The task is to find the biaxial strain in the (001) plane at which the density of RbNaH2O2 (Pm) reaches 2.276 g/cm³, within 0.005 g/cm³. This is answered by calculations with PBE in the unnamed plane-wave code. Runs are possible at 0, +1, +2 and +3 %, and at no intermediate or other setting.

Starting at +2 %, the calculation gives 2.209 g/cm³. With the value too low, the choice of the next setting follows from physics: stretching a crystal usually lowers its density. The run at +1 % gives 2.242 g/cm³. A straight line through the last two runs reaches the target at about 0.0 %. The nearest available setting is 0 %, which gives 2.276 g/cm³. The result agrees with the target of 2.276 g/cm³ within the tolerance, so the search is complete after three runs.